Crystals of space group P-6m2 selected by mean nearest-neighbour distance

Among 10 crystals of space group P-6m2, one with a mean nearest-neighbour distance of 3.0115 Å within 0.0200 Å is sought. Candidates are calculated one after another using PBEsol in VASP.

The candidates and their previously known mean atomic mass are as follows.

```
candidate     mean atomic mass (u)
Ta5MoN6                       90.4
Al2InCuO4                     37.0
Mn6CoMo                       60.6
Al2Ni7Ge2                     55.5
Ge3Pb                        106.3
YGaIn2O6                      48.4
Hf2NbMoN4                     75.2
Ir3Ru7                       128.4
TiTaSi2                       71.2
Ba2Hf2Bi3Br3                 149.8
```

Among crystals of space group P-6m2, a higher mean atomic mass has in earlier results mostly gone together with a larger mean nearest-neighbour distance, and the selection follows this relation.

The search begins with Ir3Ru7, whose mean nearest-neighbour distance comes out as 2.6368 Å. The value lies below the target. The search therefore moves to Ba2Hf2Bi3Br3, with a higher mean atomic mass of 149.8 u, and obtains 3.0199 Å. This crystal thus meets the target of 3.0115 Å within the tolerance and ends the search after two runs.